**Finding the thickness of a hydrogen-capped film with (110) faces that gives SiGe2Sn (I-42d) a chosen ionisation energy**

At which thickness of a hydrogen-capped film with (110) faces does the ionisation energy of SiGe2Sn (I-42d) reach 4.652 eV, within 0.020 eV? Calculations with PBEsol in GPAW 26.7.0 answer this. Calculations are available only at 4.1, 6.2, 8.2 and 10.3 Å.

At 4.1 Å, the first result is 4.929 eV.

A result that is too high at an extreme setting leaves settings on one side only. The search therefore continued with 6.2 Å. This run gave 4.663 eV. The value is within the tolerance of the target, so the search stopped.